Among 10 silver-doped crystals that contain oxygen, one with a change in volume per atom of 3.15 %, within 0.08 %, is sought. The change in volume per atom is calculated for one candidate at a time at the PBE level with the unnamed code. The following table lists the candidates together with their distance to the site's neighbours, taken from earlier calculations.

| candidate | crystal structure | defect | mean distance to neighbours (Å) |
|---|---|---|---|
| MgGeO3 | R-3 | Ag-doped, cell of 40 atoms | 2.27 |
| Si3SnO8 | Immm | Ag-doped, cell of 48 atoms | 2.05 |
| Si2GeO6 | C2 | Ag-doped, cell of 36 atoms | 1.99 |
| HfZn2SnO6 | R3 | Ag-doped, cell of 40 atoms | 2.23 |
| MgZnO2 | P-4m2 | Ag-doped, cell of 32 atoms | 2.22 |
| CdSO4 | Pmn2_1 | Ag-doped, cell of 24 atoms | 2.42 |
| Mg2Zn3O5 | Imm2 | Ag-doped, cell of 30 atoms | 2.23 |
| TiO2 | P4_2/mnm | Ag-doped, cell of 48 atoms | 2.08 |
| Zn2SiSnO6 | R3 | Ag-doped, cell of 40 atoms | 2.19 |
| Mg3Zn5O8 | Cm | Ag-doped, cell of 32 atoms | 2.23 |

Candidates are selected on the basis that, for silver-doped crystals that contain oxygen, earlier results mostly link a larger distance to the site's neighbours with a smaller change in volume per atom.

A value of 1.24 % is obtained for Ag-doped TiO2, the first candidate. The result lies below the target, and the next candidate is therefore Ag-doped Si2GeO6, whose distance to the site's neighbours is smaller at 1.99 Å. A value of 3.17 % is obtained. With this value, the target of 3.15 % is reached, and this crystal was taken as the answer after two runs.